The task: find, among 16 single layers, a crystal whose electron affinity is 3.544 eV within 0.200 eV. We run LAK in VASP 6.6.1, one candidate at a time. Before these calculations, the structures had been relaxed with rev-vdW-DF2.

Earlier calculations provide the band gap for every candidate, listed in the following table.

| candidate | band gap (eV) |
|---|---|
| PbHClO | 4.066 |
| WSe2 | 1.816 |
| GeSe | 1.373 |
| SnSe | 1.334 |
| CdPSe3 | 2.159 |
| Si3H | 1.477 |
| ScFeCl6 | 1.874 |
| BN | 5.062 |
| ZnPtO2 | 1.190 |
| PtSn3Se8 | 1.375 |
| CrCl3 | 2.835 |
| ZrSnS4 | 0.881 |
| PbC2O4 | 3.507 |
| ScHO2 | 4.610 |
| BP | 1.165 |
| PbO | 2.935 |

The choice follows a trend seen for single layers. Earlier results show that a larger band gap mostly comes with a smaller electron affinity.

We start with PbO: 1.782 eV. Too low. We move to a smaller band gap and take Si3H, with 1.477 eV, which gives 3.431 eV. So this crystal is the one we were looking for.